### Picking one of the crystals that contain nitrogen by its effective electron mass

Using BLYP in SIESTA, I went through 11 crystals that contain nitrogen one at a time to find one with an effective electron mass of 0.43 mₑ, allowing 0.04 mₑ. All structures had been relaxed with PBE first, and the calculations here were done on those. Earlier calculations had given the minimum direct gap for every candidate, listed below.

```
candidate  structure  minimum direct gap (eV)
ScGaIn3N5        R3m                    0.456
Sc3B5N8           C2                    2.747
Si3N4           P31c                    4.870
Ge3N4         P6_3/m                    1.688
Al4P3N           R3m                    0.534
YGaIn3N5         R3m                    0.320
Zr3Sn3N8          R3                    1.179
Al3B5N8           C2                    2.995
ScInN2          P3m1                    1.254
Zr3Si3N8          R3                    2.453
In3B5N8           C2                    2.280
```

For crystals that contain nitrogen, a larger minimum direct gap had mostly gone with a larger effective electron mass in earlier results. I chose candidates with that in mind.

First I calculated Zr3Sn3N8. Its effective electron mass was 0.30 mₑ.

The result was below the target, so the next candidate needed a larger minimum direct gap. I chose Ge3N4 (1.688 eV), which gave 0.22 mₑ.

The step to Ge3N4 led away from the target, against expectation, so the minimum direct gap did not tell the whole story. The search continued. Since the value was too low, I went for Zr3Si3N8, with a larger minimum direct gap of 2.453 eV. It came out at 1.00 mₑ.

Joining the last two results with a straight line gave about 1.894 eV for the minimum direct gap needed. I picked In3B5N8 (2.280 eV), the nearest one left, and got 0.41 mₑ.

After four runs, In3B5N8 gave 0.41 mₑ, which was within tolerance.